This section determines the strain along [010] under uniaxial stress at which AlInO3 (Cc) has a band gap of 2.14 eV, to within 0.01 eV, using PBE+D3 calculations in CP2K. All structures had first been relaxed using PBE. Only a fixed set of settings could be run, namely -1.5, 0, +1.5 and +3 %.

I began at 0 %, which gave 2.18 eV.

The value was too high. Since one run alone does not indicate the direction, a second run followed at +1.5 %, giving 2.14 eV. The result meets the target of 2.14 eV within the tolerance, which ended the search after two runs.